Search over biaxial strain in the (100) plane for the target density of Hf2TiSiO8 (Cmm2)

Runs with PBE in Quantum ESPRESSO 7.5 determine at which biaxial strain in the (100) plane the density of Hf2TiSiO8 (Cmm2) equals 6.906 g/cm³, within 0.020 g/cm³. Only the settings -2, -1, 0, +1 and +2 % are available for runs.

Starting at 0 %, the calculation gives 7.037 g/cm³. The value so far is too high. Since stretching a crystal usually lowers its density, the search moves to +1 %, which gives 6.917 g/cm³. With the result inside the tolerance around the target of 6.906 g/cm³, the search finishes after two runs.